# Band gap among crystals that contain zinc

The question was which of 10 crystals that contain zinc had a band gap of 3.0 eV, within 0.1 eV. The band gap was calculated for one candidate at a time with PBEsol in SIESTA. Before these calculations, all structures had been relaxed with r2SCAN.

Each candidate's mean atomic mass had been known before the search and is given here.

\begin{tabular}{lrr}
\hline
candidate & structure & mean atomic mass (u) \\
\hline
ZnSn3Te4 & P4/mmm & 116.5 \\
Zn2Ge2SbAsP2 & P1 & 66.8 \\
Mg3Zn2O5 & R-3m & 28.4 \\
Mg3Zn5CdSe9 & P31m & 67.9 \\
Mg2ZnAs2P4 & P-42m & 43.1 \\
Mg4Zn2CdO7 & C2/m & 32.3 \\
ZnGeAs2 & P-4m2 & 72.0 \\
Ba2ZnWO6 & Fm-3m & 62.0 \\
ZnGeAs2 & Aem2 & 72.0 \\
Rb2ZnCoCl6 & P-3m1 & 50.8 \\
\hline
\end{tabular}

The choice of candidates followed earlier results for crystals that contain zinc, in which a higher mean atomic mass mostly came with a smaller band gap.

The search began with Zn2Ge2SbAsP2, which gave 0.5 eV. The value lay below the target, so Mg3Zn2O5, with a lower mean atomic mass (28.4 u), followed. It gave 2.9 eV. This crystal matched the target of 3.0 eV, and the search was ended after two runs.